Which of 9 films with (111) faces has an electron affinity of 1.03 eV, within 0.20 eV? Candidates are run in turn with LDA in GPAW 26.7.0. For each candidate, the band gap from earlier calculations is as follows.

| candidate | crystal structure | film | band gap (eV) |
|---|---|---|---|
| CsLiGeCl6(111) | – | 11 Å, Li at the surface | 1.738 |
| C(111) | diamond | 18.5 Å, H-capped | 2.694 |
| CsAgGeCl6(111) | – | 11 Å, Ag at the surface | 1.385 |
| Si(111) | diamond | 6.3 Å, H-capped | 1.291 |
| Cs2TeCl6(111) | Fm-3m | 5.8 Å | 2.521 |
| K2Se(111) | antifluorite | 12.9 Å | 2.045 |
| Ag6SeO2(111) | – | 8 Å, Se at the surface | 0.962 |
| Ag2O(111) | – | 8 Å, O at the surface | 0.621 |
| Cs2SnCl6(111) | Fm-3m | 17.3 Å | 2.484 |

In earlier results for films with (111) faces, band gaps and electron affinities mostly moved in opposite directions: a larger band gap, a smaller electron affinity. This trend guides the selection here.

Starting with Ag6SeO2(111), the calculated electron affinity is 4.49 eV. Since the result is above target, Cs2SnCl6(111) is chosen for its larger band gap of 2.484 eV. It gives 4.45 eV. Above target. The next candidate, C(111), has a larger band gap of 2.694 eV and returns 0.98 eV. The search ends here with this crystal. Total: three runs.